I search for the pressure that gives TiVO4 (I-4m2) a density of states near the Fermi level of 0.488 states/eV per atom, within 0.005 states/eV per atom. The runs use PBEsol in VASP 6.6.1. I can run the calculations at 0, 4, 8, 12 and 16 GPa and at no other settings.

Starting at 0 GPa, I get a value of 0.516 states/eV per atom. The first run was made at an extreme of the available settings, and the value obtained was too high. Only the settings on one side therefore remain, and 4 GPa is taken next. It gives 0.489 states/eV per atom. That result is close enough to 0.488 states/eV per atom, and the search ends after two runs.